Among 11 crystals of space group C2/m, we seek an effective hole mass of 1.10 mₑ, within 0.05 mₑ. Each trial is one PBE+D3(BJ) calculation in the unnamed plane-wave code.

Below, minimum direct gap for each candidate, taken from earlier calculations.

| candidate | minimum direct gap (eV) |
|---|---|
| Ti2Cd2P3Cl3 | 0.6 |
| Hf3Se2S4 | 0.9 |
| CdHgCl4 | 2.6 |
| Ga4GeS8 | 0.7 |
| AlCl3 | 5.2 |
| MgCdCl4 | 4.1 |
| Hf2Se3S | 0.4 |
| LiAsI4 | 1.5 |
| HfPt3S8 | 0.9 |
| Ga3SeS2 | 1.2 |
| SnSeS | 1.0 |

Guide: in earlier results for crystals of space group C2/m, the effective hole mass is mostly larger where the minimum direct gap is larger.

We start with SnSeS: 0.75 mₑ.

This is too low, so a crystal with a larger minimum direct gap comes next: CdHgCl4, with a minimum direct gap of 2.6 eV. It gives 1.28 mₑ.

This is too high, so a crystal with a smaller minimum direct gap comes next: LiAsI4, with a minimum direct gap of 1.5 eV. It gives 0.86 mₑ.

Solution. To reach 1.10 mₑ, the wanted crystal would need a minimum direct gap between 1.5 eV and 2.6 eV, as follows from the results and the search rule. No untried candidate falls in this interval, and the search closes here. The closest value obtained was 1.28 mₑ, for CdHgCl4.